Search among point defects in crystals that contain nitrogen by defect formation energy

Which of 13 point defects in crystals that contain nitrogen has a defect formation energy of 2.14 eV, within 0.40 eV? The defect formation energy is calculated for one candidate at a time with PBEsol in VASP 6.6.1.

Listed below is the outward shift of the neighbours for each candidate, as found in earlier calculations.

```
candidate,crystal structure,defect,mean outward shift of neighbours (Å)
AlIn2P2N,P3m1,"P-on-N antisite, cell of 24 atoms",0.24
Mg2SiSnN4,I-4,"Sn-on-Mg antisite (site 1 of 2), cell of 32 atoms",0.15
ScInN2,P4/mmm,"Sc vacancy, cell of 31 atoms",0.15
HfTi3CN,Amm2,"Ti vacancy (next to 1 C and 2 N), cell of 23 atoms",0.07
Sc3AlN4,R-3m,"Sc-on-Al antisite, cell of 32 atoms",0.06
Ti4MoN5,C2/m,"Ti vacancy (site 2 of 2), cell of 29 atoms",0.04
Sc6InN7,R-3m,"Sc vacancy (site 1 of 3), cell of 41 atoms",0.15
AlIn2N3,Cm,"In vacancy (site 3 of 4), cell of 35 atoms",0.09
Si3Ge2SnN8,Pm,"Ge vacancy (site 2 of 2), cell of 27 atoms",0.20
GaAl3N4,C222,"Ga vacancy, −2.4% biaxial strain in the (110) plane, cell of 31 atoms",0.13
Ta3WN4,P-6m2,"Ta vacancy (site 1 of 2), cell of 31 atoms",0.06
Hf3C2N,I4/mmm,"C-on-N antisite, cell of 30 atoms",-0.01
Zr2CN,R-3m,"N vacancy, cell of 27 atoms",0.07
```

Since earlier results for point defects in crystals that contain nitrogen show a higher defect formation energy mostly where the outward shift of the neighbours is larger, the candidates are chosen with this in mind. The search begins with the Ge vacancy in Si3Ge2SnN8, which gives 8.94 eV. Since the result is too high, the next candidate has a smaller outward shift of the neighbours. The Ti vacancy in HfTi3CN, with 0.07 Å, gives 4.21 eV. A straight line through the last two results puts the target at an outward shift of the neighbours of about 0.01 Å. Of the candidates left, the C-on-N antisite in Hf3C2N comes nearest (−0.01 Å), and it gives 2.01 eV. The target of 2.14 eV is met within the tolerance by this crystal, and no further candidates are needed.